To find the strain along [111] under uniaxial stress that brings the maximum zone-centre phonon frequency without LO shift of BP (zinc blende) to 819.5 cm⁻¹ (tolerance 0.8 cm⁻¹), we ran a series of PBEsol calculations in GPAW. Only the settings -1, -0.5, 0, +0.5 and +1 % are accessible in the present set of runs.

Starting from 0 %, we obtain 812.0 cm⁻¹.

A second run at -0.5 %, made because the first value was too low and the direction not yet known, yields 819.4 cm⁻¹.

This lies within the tolerance, and the search for 819.5 cm⁻¹ ended after two runs.